### Finding the share of Cl replaced by Br at which CsGeCl3 (R3m) reaches a target formation energy

The formation energy of CsGeCl3 (R3m) depends on the share of Cl replaced by Br. Using r2SCAN in VASP, we search for the setting that brings it to -1.417 eV/atom, within 0.008 eV/atom. Each run must use one of the following settings: 0, 33.3, 66.7 and 100 %.

The first run, at 100 %, gives -1.357 eV/atom. An initial value above the target, obtained at the limit of the range, left settings on only one side to try. Next was 33.3 %: -1.468 eV/atom. From the last two runs, a linear estimate gives about 64 %. The next run is made at 66.7 %, the setting closest to it, with the result -1.412 eV/atom. With -1.412 eV/atom at 66.7 %, the target is met.